### Finding a target minimum optical phonon frequency among crystals with the Heusler structure

We calculate the minimum optical phonon frequency of 9 crystals with the Heusler structure one by one with PBE in VASP until one lands within 4 cm⁻¹ of 106 cm⁻¹. Earlier calculations supply the mean nearest-neighbour distance for every candidate. The table collects these values.

| candidate | mean nearest-neighbour distance (Å) |
|---|---|
| MgFeCo2 | 2.516 |
| TiCo2Sn | 2.636 |
| Li2ZnAl | 2.692 |
| InAuSn2 | 3.185 |
| LuInCu2 | 2.846 |
| LiCdAg2 | 2.864 |
| Li2MgPb | 2.955 |
| FeCo2Ge | 2.484 |
| Al2CoCu | 2.528 |

The choice draws on earlier results for crystals with the Heusler structure: where the mean nearest-neighbour distance is larger, the minimum optical phonon frequency is mostly lower.

The first calculation, for FeCo2Ge, returns a minimum optical phonon frequency of 201 cm⁻¹. Above target. Next comes LiCdAg2, with a larger mean nearest-neighbour distance (2.864 Å), and the result is 84 cm⁻¹. Fitting a straight line to the last two points gives a mean nearest-neighbour distance of roughly 2.793 Å. Of the remaining crystals, LuInCu2 comes closest at 2.846 Å. It yields 108 cm⁻¹. The result lies within the tolerance, so this is the crystal we look for, found after three runs.